Finding a wanted Young's modulus among crystals of space group P-3m1

My question here is which of 14 crystals of space group P-3m1 reaches a Young's modulus of 52 GPa, with a tolerance of 3 GPa. I answered it by calculating candidates one after another with r2SCAN+rVV10 in VASP 6.6.1. The table below gives the volume per atom for each candidate, as obtained in earlier calculations.

| candidate | volume per atom (Å³) |
|---|---|
| MoSeS | 19.4 |
| NiH2O2 | 7.4 |
| MnH2O2 | 8.6 |
| CaH2O2 | 10.5 |
| CdH2O2 | 9.7 |
| HC | 6.3 |
| MgH2O2 | 7.7 |
| HfTiS4 | 20.8 |
| GeH | 17.0 |
| Pb3Te2Se | 32.4 |
| HfSnSe4 | 25.9 |
| SiH | 16.0 |
| Hf2Se3S | 24.5 |
| HfSnS4 | 22.6 |

Among crystals of space group P-3m1, a larger volume per atom has mostly gone together with a lower Young's modulus in earlier results, and I let this guide my choice.

For HfTiS4, the first candidate, I obtain 70 GPa.

Since the value exceeds the target, the next candidate should have a larger volume per atom. I chose Hf2Se3S (24.5 Å³) and obtained 61 GPa.

A linear estimate from the last two results places the target near a volume per atom of 28.2 Å³. The closest remaining candidate is HfSnSe4 (25.9 Å³), which gives 52 GPa.

I stop here, since this crystal meets the target of 52 GPa.